In this part we want to find the strain along [010] under uniaxial stress at which the volume per atom of SiGe (Ama2) reaches 21.693 Å³, within 0.020 Å³. To answer this we ran calculations with MACE-MPA-0 in MACE. Only the settings -2, -1, 0, +1 and +2 % were possible for the runs.

The run at +1 % comes out at 21.799 Å³. Our current value is too high. From physics we expect that stretching a crystal usually gives it more volume. Following that, we chose 0 %, and it gave 21.723 Å³.

The direction was right but the step too short. At -1 %, further along, the result is 21.646 Å³. Neither -1 % nor 0 % gets within the tolerance of the target, even though 21.693 Å³ lies between their results and no setting lies between them. The best we have is 0 % at 21.723 Å³. Interpolating linearly gives an estimate of about -0.4 %.